The electron affinity across films with (010) faces that contain arsenic: locating a target value

Objective: one of 12 films with (010) faces that contain arsenic with an electron affinity of 3.717 eV, to within 0.020 eV. Method: HSE06@PBE in GPAW, one candidate per run. Crystal structures were relaxed beforehand with PBE.

The band gap of the candidates, known from previous calculations, is listed below.

```
candidate            crystal structure                     film  band gap (eV)
Al6As5P(010)                        Cm                    6.0 Å          1.032
Al4As3F3(010)                       Cm                    7.9 Å          2.635
AlGa2SbAs2(010)                     Cm                    8.4 Å          1.556
AlGa3AsP3(010)                      Cm                    7.9 Å          1.955
Ga3AlAs4(010)                       Cm                    8.2 Å          1.712
Al6SbAs4P(010)                      Cm                   18.4 Å          1.464
MgSiAs2(010)                    Pna2_1                    4.2 Å          2.070
Al2InAsP2(010)                       –  12 Å, As at the surface          1.672
Al2GaAs2P(010)                      Cm                    8.0 Å          1.922
Ca4AsPI2(010)                     C2/m                    4.4 Å          2.193
Al5Ga5In5As9P6(010)                  –   10 Å, P at the surface          1.451
Al2GaSbAs2(010)                      –  12 Å, Sb at the surface          1.162
```

Among films with (010) faces that contain arsenic, previous calculations indicate that those with a larger band gap mostly have a smaller electron affinity, which is used to select the next candidate. The first candidate, Al4As3F3(010), gives an electron affinity of 3.496 eV. The value falls short of the target. Ca4AsPI2(010), whose band gap is smaller at 2.193 eV, is calculated next. It gives 2.248 eV. The result for Ca4AsPI2(010) moved away from the target, contrary to the rule of thumb, indicating that band gap is not the only factor. To raise the value, Al6As5P(010) was calculated next, its band gap being 1.032 eV and thus smaller. The result was 4.819 eV. Assuming a straight line through the last two results, the target lies at a band gap of about 1.530 eV. AlGa2SbAs2(010) (1.556 eV) is closest and yields 3.700 eV. As this result lies within tolerance of the target value, this crystal is the one sought.